### Looking for a target formation energy among crystals of space group P-3m1

We are looking for a crystal among 9 crystals of space group P-3m1 with a formation energy of -0.45 eV/atom, give or take 0.07 eV/atom. Each candidate is calculated in turn with rev-vdW-DF2 in CP2K 2026.2.

For each candidate, the mean nearest-neighbour distance is already known from earlier calculations:

| candidate | mean nearest-neighbour distance (Å) |
|---|---|
| K2PtF6 | 2.16 |
| Hf2Se3S | 2.63 |
| Cs2PtF6 | 2.24 |
| Cd2Bi2Se5 | 2.88 |
| PtGe2Se2S4 | 2.48 |
| Rb2PtF6 | 2.19 |
| ZrW2S6 | 2.47 |
| Zr3C2 | 2.28 |
| Na2PtF6 | 2.10 |

To choose among the candidates, we lean on earlier results for crystals of space group P-3m1. In those, a larger mean nearest-neighbour distance mostly came with a higher formation energy.

The first candidate, Cs2PtF6, gives -2.25 eV/atom.

Too low, so the next candidate should have a larger mean nearest-neighbour distance. We take Cd2Bi2Se5 (2.88 Å) and get -0.46 eV/atom.

This is close enough to the target of -0.45 eV/atom, so the search ends with this crystal after two runs.